The aim is to find the biaxial strain in its plane at which Sn5SeS9 (single layer) attains a film height of 3.070 Å, to within 0.006 Å. Calculations with MACE-MPA-0+D3(BJ) in MACE provide the answer. Runs are available at 0, +1, +2 and +3 % and at no other settings.

A first run at 0 % returns 3.184 Å. With the first run at the edge of the range and its value too high, every remaining candidate lies on one side. The search turns to +1 % and obtains 3.145 Å. A linear estimate places the target at about +2.9 %. Taking the nearest available setting, +3 %, we obtain 3.074 Å. With this result inside the tolerance, the search concludes.